This search covers 12 crystals with the wurtzite structure. The target is a lattice parameter a of 4.016 Å, within 0.030 Å, and each candidate gets its own r2SCAN run in GPAW 26.7.0. The table lists the known mean atomic mass of every candidate.

```
candidate  mean atomic mass (u)
ZnS                        48.7
HgSe                      139.8
LiCl                       21.2
GaSi                       48.9
ZrS                        61.6
CuI                        95.2
NbN                        53.5
GaSb                       95.7
HgS                       116.3
CuBr                       71.7
InN                        64.4
MgS                        28.2
```

Earlier results show a trend for crystals with the wurtzite structure. A higher mean atomic mass usually comes with a larger lattice parameter a. We choose candidates with this in mind.

We calculate GaSb first and get 4.314 Å. Above target. InN has a lower mean atomic mass, 64.4 u, and gives 3.546 Å. The linear estimate is a mean atomic mass of about 83.6 u. The closest remaining candidate is CuI, at 95.2 u, which gives 4.266 Å. A line through the last two points suggests a mean atomic mass of roughly 84.5 u. Among those left, CuBr is closest at 71.7 u and gives 4.000 Å. That matches 4.016 Å. The search ends after four runs.